The target was a mean nearest-neighbour distance of 2.6846 Å for MgPd2Pt5 (I4/mmm), within 0.0006 Å, reached by varying the thickness of a film with (100) faces. The calculations used EAM in LAMMPS. Runs were possible only at 3.9, 5.8, 7.8 and 9.7 Å.

At 9.7 Å, the first run gave 2.6890 Å. Since the opening run sat at the edge of the available settings and came out too high, only one direction was left to search. 5.8 Å followed and returned 2.6843 Å. This was within the tolerance, and the search for 2.6846 Å ended after two runs.